Calculations with SevenNet-l3i5 in SevenNet 0.13.0 are used to find which of 9 crystals of the WC type has an elastic constant C11 of 312.75 GPa to within 10.00 GPa, treating one candidate at a time. The following table gives, for each candidate, the volume per atom taken from earlier calculations.

```
candidate  volume per atom (Å³)
CuRh                     13.301
TiN                       9.908
CoPt                     13.713
CoAg                     14.591
CoRh                     12.554
AgMo                     16.625
LiPd                     14.241
CoCu                     11.428
MoN                      10.288
```

Among crystals of the WC type, earlier results indicate that a larger volume per atom mostly goes with a lower elastic constant C11. The search uses this as a guide.

For AgMo, the first candidate, the result is 244.98 GPa. The result lies below the target. Moving to a smaller volume per atom, the next candidate is CoAg (14.591 Å³), which gives 225.30 GPa. Against the expected tendency, CoAg takes the result further from the target. The volume per atom evidently does not determine the outcome alone, and the search goes on. Because the result lies below the target, the choice falls on a crystal with a smaller volume per atom, namely CuRh (13.301 Å³). The calculated value is 306.10 GPa. The crystal thus meets the target of 312.75 GPa, and the search concludes.